### Finding the strain along [100] under uniaxial stress at which Sr2TiSnO6 (I4/m) reaches a target band gap

The question is at what strain along [100] under uniaxial stress the band gap of Sr2TiSnO6 (I4/m) equals 2.935 eV, give or take 0.005 eV. Each run is a PBEsol calculation in SIESTA 5.4.2. Only a fixed set of settings can be run here: -1.6, -0.8, 0, +0.8 and +1.6 %.

The search begins at 0 %, with a result of 2.996 eV. That is too high. One run alone does not tell which way to go, so the next is at -1.6 %. It gives 3.034 eV. That step went the wrong way, so the next run is on the other side, at +0.8 %. It gives 2.967 eV. The linear estimate from the last two runs is about +1.95 %. The closest available setting is +1.6 %, and it gives 2.937 eV. That is within the tolerance, so the search stops here.

For reference, the full set of runs in the order they were done:

```
strain (%)  band gap (eV)
0                   2.996
-1.6                3.034
0.8                 2.967
1.6                 2.937
```